**Shear strain between [100] and [010] and the mean nearest-neighbour distance of ZrHf2MoC4 (C2/m)**

The runs below seek the shear strain between [100] and [010] at which ZrHf2MoC4 (C2/m) has a mean nearest-neighbour distance of 2.2500 Å, within 0.0020 Å. All of them were carried out with PBE in CP2K. The settings available for runs are 0, +1.5, +3 and +4.5 %, and each run uses exactly one of them.

Starting at 0 %, the value obtained is 2.2567 Å. The search began at one end of the settings, where the result turned out too high. Only one direction was left open after that, and the following run, at +1.5 %, gave 2.2491 Å.

This is within the tolerance of the target, so the search ended here after two runs. The interpolated setting for exactly 2.2500 Å lies at about +1.32 %.